## Finding the biaxial strain in the (110) plane that gives BaTiO3 (P4mm) a chosen minimum direct gap

Let me now determine at which biaxial strain in the (110) plane the minimum direct gap of BaTiO3 (P4mm) equals 1.89 eV to within 0.02 eV. I calculate it with SOGGA, running VASP. Keep in mind that the only settings I am able to compute are -2.4, -1.6, -0.8 and 0 %.

My first calculation is at -2.4 %. It gives 1.76 eV.

My first run used a setting at one end of the range, and the value came out too low. That leaves settings on one side only, so I try -1.6 % next, which gives 1.90 eV.

That is within the tolerance, so I stop here.

Interpolated between the runs, the setting for exactly 1.89 eV comes to about -1.657 %.